## A target surface energy among films with (11-20) faces

We seek, among 14 films with (11-20) faces, a crystal whose surface energy equals 1.793 J/m² to within 0.080 J/m². Each candidate is computed in turn with PET-OMAD-S in UPET 0.3.1.

From earlier calculations, the mean nearest-neighbour distance of every candidate is already known and is given in the following table.

```
candidate         crystal structure    film  mean nearest-neighbour distance (Å)
Ga3SbAsP(11-20)                P3m1   4.1 Å                                2.394
TiMoC(11-20)                   P3m1   4.5 Å                                2.031
AlCu(11-20)                    R-3m   6.9 Å                                2.517
ZnCdHgTe3(11-20)               P3m1   4.5 Å                                2.659
SnGeSiC(11-20)                 P3m1   3.7 Å                                1.997
ScGaN2(11-20)                  P3m1   6.8 Å                                1.925
Si3SnC4(11-20)                  R3m   4.8 Å                                1.854
Al2GaInP4(11-20)                R3m   5.9 Å                                2.359
AlBPN(11-20)                   P3m1   7.9 Å                                1.708
ScInN2(11-20)                  R-3m  14.8 Å                                2.191
SiC7(11-20)                    P3m1   6.6 Å                                1.520
RbBa2PCl2(11-20)              P-6m2   4.5 Å                                3.041
Hf2SN2(11-20)              P6_3/mmc   5.4 Å                                2.139
Ga2SbP(11-20)                   R3m   6.1 Å                                2.415
```

Guided by earlier results for films with (11-20) faces, in which a larger mean nearest-neighbour distance mostly accompanies a lower surface energy, the search picks candidates accordingly. First in line is Al2GaInP4(11-20), with a surface energy of 0.906 J/m². Next is ScGaN2(11-20), whose mean nearest-neighbour distance of 1.925 Å is smaller. Its result is 1.419 J/m². A straight line through the last two results puts the target at a mean nearest-neighbour distance of about 1.609 Å. Closest among those left is SiC7(11-20) (1.520 Å), which gives 2.050 J/m². Linear estimation from the latest pair suggests a mean nearest-neighbour distance near 1.685 Å, so AlBPN(11-20) (1.708 Å) is next, yielding 1.451 J/m². The search concluded without a match. Based on the results obtained and the rule guiding the selection, the desired crystal should have a mean nearest-neighbour distance between 1.520 Å and 1.708 Å, yet none of the remaining untried candidates falls within this range. The closest computed value, 2.050 J/m², was found for SiC7(11-20).